The strain along [0001] under uniaxial stress is varied for Cd3Te2Se (P3m1). The aim is a density of 5.841 g/cm³, with a tolerance of 0.004 g/cm³. Quantum ESPRESSO computes each run with PBEsol. The search is limited to the settings -3.6, -2.4, -1.2 and 0 %.

First run: at 0 %, the value is 5.756 g/cm³. The value so far is too low. We know that stretching a crystal usually lowers its density. The next setting is therefore -2.4 %. It gives 5.811 g/cm³.

The linear estimate from the last two runs is about -3.7 %. We run the nearest setting, -3.6 %. The result is 5.843 g/cm³. The result is close enough to 5.841 g/cm³. No further run is needed.